At what strain along [11-20] under uniaxial stress does the mean nearest-neighbour distance of LaH2F (P6/mmm) come to 2.3141 Å, within a tolerance of 0.0020 Å? Calculations with PBEsol in Quantum ESPRESSO 7.5 are used to find out. For this question the available runs cover -3, -2, -1 and 0 % only.

At 0 %, the starting point, the calculation yields 2.3502 Å. The value so far is too high, and since stretching a crystal usually moves its atoms apart, the next setting to try is -2 %, which gives 2.3264 Å. A linear estimate from the last two results puts the target near -3.0 %, so the next run is at -3 %, the closest setting available, and gives 2.3142 Å. The value is close enough to the target of 2.3141 Å, which ends the search after three runs.